### Setting the density of states near the Fermi level of MnFeCo4Ni2 (P3m1) through the biaxial strain in the (0001) plane

The goal is a density of states near the Fermi level of 0.72 states/eV per atom for MnFeCo4Ni2 (P3m1), within 0.01 states/eV per atom. We look for the biaxial strain in the (0001) plane that gives it. The runs use r2SCAN in the unnamed code. All structures had already been relaxed with PBEsol. The values here were calculated on those structures. The catch is that runs exist for -1, 0, +1 and +2 % and for nothing in between.

We start at 0 %. The result is 0.66 states/eV per atom.

We are below the target. To learn which way to move, we run at +2 %. The result is 0.62 states/eV per atom.

That made things worse. So we try -1 % instead, going the other way. It gives 0.72 states/eV per atom.

This meets the target 0.72 states/eV per atom within the tolerance. No more runs are needed.

Below is the full list of runs. Each row is one run, in the order it was made.

```
strain (%)  DOS within 0.2 eV of the Fermi level (states/eV per atom)
0                                                                0.66
2                                                                0.62
-1                                                               0.72
```